The question here is what pressure brings the density of Ti2Ta2NbC5 (R3m) to 9.470 g/cm³, to within 0.007 g/cm³. Calculations with r2SCAN in VASP answer it. The runs are limited to the following settings: 0, 1.5, 3 and 4.5 GPa.

The first calculation, at 0 GPa, gives 9.381 g/cm³. Pressure raises the density. Given that the value is too low, 3 GPa is the sensible next setting, and it gives 9.474 g/cm³.

Close enough to the target of 9.470 g/cm³. Done after two runs. Interpolated, the setting for exactly 9.470 g/cm³ is about 2.87 GPa.